Matching a desired density across crystals of space group P4mm

Calculations with VASP 6.6.1 at the TPSS level are applied to 11 crystals of space group P4mm, one at a time, to find a crystal whose density is 7.98 g/cm³ within 0.20 g/cm³. For all candidates the mean atomic mass is available in advance, as the following table shows.

| candidate | mean atomic mass (u) |
|---|---|
| KIn2AsC | 71.1 |
| KNbO3 | 36.0 |
| AlAuTeSe | 107.6 |
| PbTiO3 | 60.6 |
| InAuTeSe | 129.6 |
| GaAuTeSe | 118.3 |
| SnPbO3 | 74.8 |
| Na2Mg2SbP | 41.2 |
| KIn2SbC | 80.5 |
| Al2NiRu | 53.4 |
| MnFeCoPt | 91.2 |

Earlier results for crystals of space group P4mm show that those with a higher mean atomic mass mostly have a higher density, and this trend guided the choice of candidates.

1. The first candidate is KIn2SbC, whose density comes out as 4.66 g/cm³.
2. Since the target is undershot, the next candidate is GaAuTeSe, whose mean atomic mass is higher at 118.3 u, and it returns 8.69 g/cm³.
3. On a linear estimate from the two latest results, the target corresponds to a mean atomic mass of roughly 111.6 u, so AlAuTeSe (107.6 u), the closest of those left, is calculated next and yields 7.97 g/cm³.

With a result of 7.97 g/cm³, AlAuTeSe satisfies the target of 7.98 g/cm³, and the search ends after three runs.